The task was to find a crystal with an electron affinity of 4.245 eV, within 0.050 eV, among 8 films that contain magnesium. Calculations used PBE+D3 in GPAW 26.7.0, one crystal after another. Before these calculations, the structures were relaxed with PBEsol. The table shows the band gap of the candidates, as found in earlier calculations.

\begin{tabular}{lrrr}
\hline
candidate & crystal structure & film & band gap (eV) \\
\hline
MgGeN2(11-20) & P3m1 & 4.8 Å & 0.94 \\
MgCdSe2(110) & I-42d & 17.0 Å & 1.87 \\
Mg2ZnCdO4(11-20) & P3m1 & 5.0 Å & 1.82 \\
MgTe(10-10) & P6\_3mc & 3.9 Å & 2.85 \\
MgO(110) & rock salt & 17.9 Å & 2.20 \\
Mg3H2Cl4(100) & I4/mmm & 10.9 Å & 4.22 \\
Mg2AsCl(11-20) & R3m & 10.9 Å & 0.75 \\
MgSiAs2(110) & I-42d & 12.6 Å & 0.97 \\
\hline
\end{tabular}

We relied on a trend seen in films that contain magnesium. Where the band gap was larger, the electron affinity was mostly smaller. The next candidate was picked on that basis.

First came Mg2ZnCdO4(11-20). Its electron affinity was 3.824 eV.

This was too low. We picked MgSiAs2(110), with a smaller band gap of 0.97 eV. The result was 4.265 eV.

This crystal met the target of 4.245 eV. The search ended.